This memo describes a search among 9 point defects in crystals that contain zinc for one with a defect formation energy of 7.958 eV, within 0.200 eV. Candidates are calculated one by one with LDA in VASP 6.6.1.

The following table summarises the outward shift of the neighbours of the candidates, taken from earlier calculations.

```
candidate   crystal structure                                               defect  mean outward shift of neighbours (Å)
MgZn3O4                  P3m1            O vacancy (site 4 of 4), cell of 31 atoms                                  -0.2
Mg2ZnO3                 P-3m1           Mg vacancy (site 1 of 2), cell of 47 atoms                                   0.1
Mg3ZnO4                  R-3m           Mg vacancy (site 1 of 2), cell of 31 atoms                                   0.1
Mg3Zn2CdO6               P3m1           Zn vacancy (site 1 of 2), cell of 35 atoms                                   0.3
Mg2Zn3CdS6               P3m1           Zn vacancy (site 3 of 3), cell of 35 atoms                                  -0.1
ScZnInO4                  R3m  O vacancy (next to 3 In and 1 Zn), cell of 27 atoms                                  -0.1
Zn2Al3GaO8                 Cm           Zn vacancy (site 2 of 2), cell of 27 atoms                                   0.1
Zn2Cd2SeS3               Pmm2  Cd vacancy (next to 2 S and 2 Se), cell of 31 atoms                                  -0.3
ScZnGaO4                  R3m  O vacancy (next to 3 Sc and 1 Zn), cell of 27 atoms                                  -0.1
```

Among point defects in crystals that contain zinc, a larger outward shift of the neighbours has in earlier results mostly gone with a higher defect formation energy. The choice of candidates is guided accordingly.

A first calculation, for the Cd vacancy in Zn2Cd2SeS3, gives 3.163 eV. Since the result falls short of the target, the next candidate should have a larger outward shift of the neighbours. This is the Mg vacancy in Mg2ZnO3 (0.1 Å), which gives 8.028 eV. The search is therefore complete, with this crystal as the result after two runs.